We looked among 10 bromine-doped crystals for one whose change in volume per atom came to 0.9 %, within 0.1 %, calculating one candidate after another with r2SCAN in the unnamed code. Previous calculations supplied the starting point, namely the distance to the site's neighbours of each candidate, listed here.

| candidate | crystal structure | defect | mean distance to neighbours (Å) |
|---|---|---|---|
| HfNb3O6 | R-3 | Br-doped, cell of 40 atoms | 2.65 |
| ZnS | R3m | Br-doped, cell of 30 atoms | 2.65 |
| Ag2HgSiSe2S2 | C2 | Br-doped, cell of 32 atoms | 2.31 |
| CdGeP2 | I-42d | Br-doped, cell of 32 atoms | 2.81 |
| BaTe | CsCl type | Br-doped, cell of 32 atoms | 3.73 |
| CuInS2 | P-4m2 | Br-doped, cell of 32 atoms | 2.82 |
| RbCa2AsSe | I-4m2 | Br-doped, cell of 25 atoms | 2.89 |
| Cd5Te2SeS2 | R3m | Br-doped, cell of 30 atoms | 2.92 |
| MgZn4Te5 | R3m | Br-doped, cell of 30 atoms | 2.79 |
| Cu3AsS4 | Pmn2_1 | Br-doped, cell of 32 atoms | 2.61 |

Earlier results for bromine-doped crystals showed that those with a larger distance to the site's neighbours mostly had a smaller change in volume per atom, and this guided the choice.

First came Br-doped CuInS2, and its change in volume per atom turned out to be 3.0 %.

The value was too high, pointing to a larger distance to the site's neighbours. The next candidate, Br-doped BaTe with 3.73 Å, gave −0.9 %.

Too low, and the search moved to a smaller distance to the site's neighbours, choosing Br-doped Cd5Te2SeS2 (2.92 Å), which gave 0.6 %.

The value was too low, pointing to a smaller distance to the site's neighbours. The next candidate, Br-doped RbCa2AsSe with 2.89 Å, gave 1.0 %.

That was close enough to 0.9 %, so this crystal was the one the search had been looking for. It took four runs.